# Tuning the minimum direct gap of Ba2TiSnO6 (Pmm2) by adjusting the biaxial strain in the (010) plane

The question is simple: for which biaxial strain in the (010) plane does the minimum direct gap of Ba2TiSnO6 (Pmm2) come to 2.13 eV, within a margin of 0.01 eV? Calculations with PBE in VASP 6.6.1 supply the answer. The choice is limited, as the calculations can be carried out only at -0.5, 0, +0.5 and +1 %.

We begin at 0 %, which yields 2.17 eV.
Too high, then. Since one result says nothing about the direction of change, a further run follows at +1 %, producing 2.09 eV.
A straight line through the last two runs reaches the target at about +0.50 %. The nearest available setting is +0.5 %, which gives 2.13 eV.
That lies within the tolerance, and no further runs are needed.

The full sequence of calculations, as described above, is set out in the table below.

```
strain (%)  minimum direct gap (eV)
0                              2.17
1                              2.09
0.5                            2.13
```